## Which pressure brings Cs2CdSnBr5Cl (Amm2) to the target lattice parameter b?

Here we search for the pressure at which the lattice parameter b of Cs2CdSnBr5Cl (Amm2) equals 10.786 Å to within 0.030 Å, using PBEsol in GPAW 26.7.0. We can only run the calculation at 0, 2, 4 and 6 GPa.

To begin with, we calculate at 0 GPa and get 11.206 Å. With the value too high at this point, the physics helps: pressure usually shortens the lattice parameters. Following that, the next setting is 2 GPa, which gave 10.969 Å. The linear estimate from the last two runs is about 3.5 GPa. The nearest setting we can use is 4 GPa, and it gives 10.788 Å. This meets the target of 10.786 Å within the tolerance, so no further runs are needed.